Screening crystals of two elements for a chosen formation energy

The problem is to find which of 15 crystals of two elements has a formation energy of -3.449 eV/atom, within 0.200 eV/atom. The formation energy is calculated with r2SCAN+D3(BJ) in the unnamed code, for one candidate at a time. Earlier work has established the volume per atom of all candidates. The values are as follows.

```
candidate    structure  volume per atom (Å³)
CS2               R-3c                  26.2
TaS2               R3m                  19.4
Te2C              R-3c                  34.6
WS2                R3m                  18.0
Ga7In           I4/mmm                  18.6
Ga3In5            Fmmm                  22.8
InBi       zinc blende                  37.9
Al2O3             R-3c                   8.4
NbF4            I4/mmm                  13.1
W2N3          P6_3/mmc                  11.1
InSb       zinc blende                  34.7
InP        zinc blende                  25.4
Se2C              R-3c                  29.4
InAs       zinc blende                  28.1
Al2O3           Cmc2_1                  13.0
```

Among crystals of two elements, a larger volume per atom has mostly gone together with a higher formation energy in earlier results. We use this tendency to choose among the candidates.

Starting with W2N3, we obtain -0.211 eV/atom. The value lies above the target, which points to a crystal with a smaller volume per atom. For Al2O3 (R-3c), with 8.4 Å³, the result is -3.355 eV/atom. This crystal is therefore the one sought, and the search ends here.